For NaN3 (R-3m), the pressure is varied until the band gap is 3.84 eV within 0.02 eV. All runs use PBEsol in GPAW 26.7.0. The settings open to calculation are 0, 3, 6 and 9 GPa, and no others.

Starting at 0 GPa gives 4.00 eV.

Because the first run, at the end of the range, already came out too high, the search moves to the remaining side and continues with 3 GPa: 3.83 eV.

That is close enough to the target, so the search stops here.